### Finding the pressure at which LaScO3 (P3m1) reaches a target minimum direct gap

To answer at which pressure the minimum direct gap of LaScO3 (P3m1) reaches 3.767 eV within 0.010 eV, runs with PBEsol in GPAW 26.7.0 are carried out. Only the settings 0, 4, 8 and 16 GPa were available for the runs.

Starting at 8 GPa, the calculation gives 3.960 eV. This is too high, and a single run does not show which way to go, so a second run is made at 4 GPa. It gives 3.877 eV.

From a straight line through the last two points, about -1.3 GPa should reach the target. Running at the nearest setting, 0 GPa, gives 3.769 eV. This is within the tolerance, so the search ends here.